**Finding the biaxial strain in the (010) plane that sets the mean nearest-neighbour distance of FeCo2NiB4 (Pm)**

Here the biaxial strain in the (010) plane is varied until the mean nearest-neighbour distance of FeCo2NiB4 (Pm) lies within 0.0006 Å of 1.9260 Å. Every run uses LDA and the program Quantum ESPRESSO. We are restricted to the settings -2, -1, 0, +1 and +2 %, since runs are possible at these and at no others.

At 0 % the calculation gives 1.9324 Å. As the current value is too high and stretching a crystal usually moves its atoms apart, the search moves to −2 %. This gives 1.9257 Å. This is within the tolerance, so the search stops here. Interpolated between the runs, the setting for exactly 1.9260 Å comes out at about −1.91 %.